Here is how I searched the 8 crystals of space group Cm for one with a minimum direct gap of 0.89 eV, to within 0.06 eV. Each minimum direct gap was calculated separately with HSE06 in VASP. Before these calculations, the structures were relaxed with r2SCAN.

Below is a table of the candidates with their mean atomic mass, known in advance.

| candidate | mean atomic mass (u) |
|---|---|
| Cd2TeS | 96 |
| YSc4GaN6 | 35 |
| Si5Ge6Sn | 58 |
| Sc3AlIn3N7 | 43 |
| Mg4TeSeS2 | 46 |
| YSc4InN6 | 39 |
| YSc4AlN6 | 32 |
| Ge4Sn3Te6Se | 107 |

The choice was guided by earlier results for crystals of space group Cm, where those with a higher mean atomic mass mostly have a smaller minimum direct gap.

1. To begin with I took YSc4GaN6, which gave 1.48 eV.
2. Since the result was above the target, I moved to Si5Ge6Sn, with a higher mean atomic mass of 58 u, and got 0.88 eV.

That makes this crystal the one being looked for, and the search stops here.